The aim is to identify which of 10 crystals that contain indium has a mean nearest-neighbour distance of 2.45 Å within 0.03 Å. Candidates are calculated one after another with PBEsol in VASP 6.6.1.

Before the search, the mean atomic mass of each candidate is already available, as shown in the following table.

```
candidate     structure  mean atomic mass (u)
MgIn3        Cu3Au type                 92.19
GaIn3As3P           R3m                 83.74
InSn2SbSe5           Cm                 96.54
InNi4Ag           P-6m2                 76.24
In4Au              Ccce                131.25
Al2In2Sb3P         P3m1                 84.98
Sc2AlIn3N6         Pmm2                 45.45
In2Ag2Te3Se          Pm                113.39
Mg2InAgS4         I-42m                 49.94
YGa2InN4           P2/m                 49.90
```

The choice of candidates is guided by earlier results for crystals that contain indium, in which a higher mean atomic mass mostly goes with a larger mean nearest-neighbour distance.

The first candidate is MgIn3, for which a mean nearest-neighbour distance of 3.23 Å is obtained.

A lower mean atomic mass is sought in the next candidate because the last result lies above the target. This leads to Sc2AlIn3N6, with 45.45 u, which gives 2.20 Å.

Drawing a straight line through the last two points, the target should sit near a mean atomic mass of 56.79 u. Mg2InAgS4 is nearest among those left, with 49.94 u, and comes out at 2.46 Å.

With this result inside the tolerance, the crystal is identified as the one sought, after three runs.